**A search among films that contain aluminium for a crystal with a given ionisation energy**

Which of 9 films that contain aluminium has an ionisation energy of 5.203 eV, within 0.040 eV? We calculate the ionisation energy one candidate at a time with PBEsol in VASP 6.6.1. Values of the band gap from earlier calculations are available for all candidates and appear in the table that follows.

| candidate | crystal structure | film | band gap (eV) |
|---|---|---|---|
| AlGa4InAs2P4(010) | Cm | 11.9 Å | 0.77 |
| Al2Ga4Sb3As3(11-20) | – | 8 Å, Sb at the surface | 0.43 |
| AlIn2SbAs2(010) | Imm2 | 8.6 Å | 0.66 |
| Al3In2As2P3(11-20) | R3m | 4.0 Å | 1.88 |
| GaAlP2(010) | Pmc2_1 | 13.3 Å | 1.53 |
| AlGaIn3As5(010) | Cm | 4.2 Å | 1.59 |
| Al2AsP(100) | Pmn2_1 | 5.9 Å | 1.08 |
| ScZnAlO4(11-20) | R3m | 6.5 Å | 2.59 |
| Al2Ga2InSb5(11-20) | R3m | 8.8 Å | 0.62 |

Since earlier results for films that contain aluminium show a larger band gap mostly accompanying a higher ionisation energy, the search among them relied on this tendency.

The search starts with Al3In2As2P3(11-20), for which the ionisation energy is 5.644 eV.

The result is above the target, so Al2AsP(100), with a smaller band gap of 1.08 eV, is calculated next and gives 5.615 eV.

With the result too high, the search moves to Al2Ga4Sb3As3(11-20), whose band gap of 0.43 eV is smaller, and obtains 4.524 eV.

From the last two results, a linear estimate suggests a band gap of about 0.83 eV. Among the remaining crystals, AlGa4InAs2P4(010) (0.77 eV) lies nearest and gives 5.206 eV.

This crystal therefore meets the target of 5.203 eV, which completes the search after four runs.